This search addresses the biaxial strain in the (010) plane at which TaWMo2Se8 (Pmm2) attains a density of 7.61 g/cm³ (tolerance 0.01 g/cm³), using VASP 6.6.1 at the r2SCAN+D3(BJ) level. No settings other than 0, +0.75, +1.5 and +2.25 % were available for the calculations.

At 0 %, a value of 7.89 g/cm³ is obtained. +0.75 % was tried next, because the value so far was too high and stretching a crystal usually lowers its density. It gave 7.80 g/cm³. A straight line through the last two runs reaches the target at about +2.33 %. The nearest available setting, +2.25 %, gives 7.61 g/cm³. The result falls within the tolerance, and the search was terminated at this point.

All runs described above are listed in the table below in the order in which they were performed.

| strain (%) | density (g/cm³) |
|---|---|
| 0 | 7.89 |
| 0.75 | 7.80 |
| 2.25 | 7.61 |